The volume per atom of C (diamond) depends on the strain along [111] under uniaxial stress. We seek the setting that gives 5.60 Å³, within 0.01 Å³, using calculations with LCBOP in LAMMPS. The admissible settings for a run are -2.4, -1.2, 0, +1.2 and +2.4 %. No other values can be treated.

The first run, at 0 %, gives 5.66 Å³. We know from physics that stretching a crystal usually gives it more volume. With the present value too high, the appropriate next setting is -2.4 %, and the calculation there gives 5.53 Å³. Drawing a straight line through the two most recent points, we expect the target at roughly -1.1 %. The closest setting we can use is -1.2 %. It gives 5.60 Å³. The result is within the tolerance, so the target of 5.60 Å³ is met and no further runs are needed.